Selection of a crystal from crystals of space group Cm by its mean nearest-neighbour distance

Which of 12 crystals of space group Cm has a mean nearest-neighbour distance of 2.8822 Å, within 0.0300 Å? The mean nearest-neighbour distance is calculated for one candidate at a time, with PBEsol in VASP. The following table gives the known mean atomic mass of each candidate.

```
candidate     mean atomic mass (u)
RbGeI2Br                      98.4
In4NiAg6Au                   113.5
Al2Ga4SbP5                    50.8
Nb3AsP2                       69.3
Zn4CdTe5                     101.2
Si14GeSn                      36.5
Al4InSb2P3                    55.9
Al2InSbP2                     58.7
Al5GaAs4P2                    47.2
Mg5Zn3TeSeS6                  44.8
ScGaB2N4                      24.0
Sc2Al3Ga2N7                   29.2
```

A trend known from earlier results for crystals of space group Cm was used: a higher mean atomic mass mostly goes with a larger mean nearest-neighbour distance. The search begins with Nb3AsP2, which gives 2.5276 Å. A crystal with a higher mean atomic mass is required, as the last value is too low. RbGeI2Br, whose mean atomic mass is 98.4 u, yields 2.8721 Å. The target 2.8822 Å is thereby met, so this crystal was taken as the one looked for.